### Finding the pressure that gives PbTe (rock salt) a desired density

Using the unnamed code with r2SCAN, we looked for the pressure at which PbTe (rock salt) attains a density of 8.5 g/cm³, accepting results within 0.1 g/cm³. Runs are available at -2, -1, 0, 0.9, 4.5, 9, 15, 22.5 and 30 GPa and at no other settings.

Beginning at 0 GPa, we find 8.0 g/cm³. The value so far is too low. Since pressure raises the density, the next run moved to 4.5 GPa, which gave 8.7 g/cm³. The results at 0 GPa and 4.5 GPa lie on either side of the target, so 0.9 GPa, which lies between them, is the next setting to try. It gives 8.1 g/cm³. No available setting meets the tolerance. The target of 8.5 g/cm³ lies between the results for the neighbouring settings 0.9 GPa and 4.5 GPa, but neither is close enough. The nearer of the two is 4.5 GPa, at 8.7 g/cm³, and a straight line between the two results reaches the target at about 3.30 GPa.

All of the runs described above are summarised in the following table, in chronological order.

```
pressure (GPa)  density (g/cm³)
0                           8.0
4.5                         8.7
0.9                         8.1
```